**Searching crystals that contain platinum for a target minimum direct gap**

Which of 8 crystals that contain platinum had a minimum direct gap of 2.117 eV, within 0.020 eV? To find out, we calculated the minimum direct gap of one candidate at a time, using HSE06 in PySCF. All structures had been relaxed with PBEsol before we ran the calculations described here. To guide the search, we used the mean atomic mass, which was already known for all candidates. The table below gives it.

```json
[
  {"candidate": "ZrPtSi", "mean atomic mass (u)": 105},
  {"candidate": "TiPtSi", "mean atomic mass (u)": 90},
  {"candidate": "HfPtGe", "mean atomic mass (u)": 149},
  {"candidate": "HfPtSi", "mean atomic mass (u)": 134},
  {"candidate": "TiPtSn", "mean atomic mass (u)": 121},
  {"candidate": "LaPtSb", "mean atomic mass (u)": 152},
  {"candidate": "ZrPtGe", "mean atomic mass (u)": 120},
  {"candidate": "TiPtGe", "mean atomic mass (u)": 105}
]
```

Our choice was guided by earlier results for crystals that contain platinum. In those, a higher mean atomic mass had mostly come with a smaller minimum direct gap.

Our first calculation was for ZrPtGe, which gave 2.538 eV. We were above the target. Following the rule of thumb, we tried HfPtSi, whose mean atomic mass of 134 u is higher. The result was 2.997 eV. The result for HfPtSi moved away from the target, against the rule of thumb. So the mean atomic mass was not all that mattered. We continued the search. We were above the target. Following the rule of thumb, we tried LaPtSb, whose mean atomic mass of 152 u is higher. The result was 1.111 eV. From a linear estimate through the last two points, the target lay near a mean atomic mass of 142 u. The nearest candidate left was HfPtGe, with 149 u. Its result was 2.125 eV. The value lay within the tolerance, so this crystal was the one, and the search was complete after four runs.